Runs with r2SCAN in the unnamed code were used to locate the share of Zn replaced by Be at which the density of ZnSe (zinc blende) equals 4.573 g/cm³ to within 0.050 g/cm³. We can run the calculations at 0, 25, 50, 75 and 100 % and at no other setting.

The first run is at 50 % and gives 4.855 g/cm³. The result lies above the target, so a second point is needed to find the direction. At 100 % the value is 4.248 g/cm³.

The straight line through the two most recent points crosses the target at about 73 %. Running at 75 %, the nearest option, gives 4.572 g/cm³. The value is acceptably close to 4.573 g/cm³, so no further runs are needed.